A search among crystals of space group P3m1 for a chosen minimum direct gap

I searched 11 crystals of space group P3m1 for a minimum direct gap of 0.288 eV, allowing 0.070 eV. The calculations were made with optB88-vdW in VASP, one candidate after another.

For all candidates the mean atomic mass was already available, as follows:

```
candidate	mean atomic mass (u)
YScInN3	48.5
YScAlN3	33.8
SrAlSiH	35.9
YScGaN3	40.9
Al2SbAs	62.7
GeC	42.3
Al2InAsP2	50.9
YInGe2Te5	109.7
Ge5SnTeSe5	83.7
GeBi3SbSe7	114.5
HfSeS	96.5
```

To choose the next candidate, I relied on earlier results for crystals of space group P3m1: those with a higher mean atomic mass mostly show a smaller minimum direct gap.

1. For HfSeS, the first candidate, the result was 1.573 eV.
2. That is too high, so I took a crystal with a higher mean atomic mass next: GeBi3SbSe7, with a mean atomic mass of 114.5 u. It gave 0.238 eV.

That result identifies the crystal I was looking for, and no further candidates were examined.